Calculations with PBEsol, run in VASP, are used to find the biaxial strain in the (0001) plane that brings the maximum atomic spin moment of LiVF3 (R-3) to 2.11 μB, allowing 0.01 μB either way. The calculations can only be run at a fixed set of settings, however: -4.5, -3, -1.5 and 0 %.

At 0 %, the starting point, the result is 2.28 μB. The search began at an extreme setting, and the result came out too high. That leaves settings on one side only. Trying -1.5 % next gives 2.20 μB. A straight line through the last two runs reaches the target at about -3.2 %. The nearest available setting is -3 %, which gives 2.11 μB. That is within the tolerance, so the search stops here.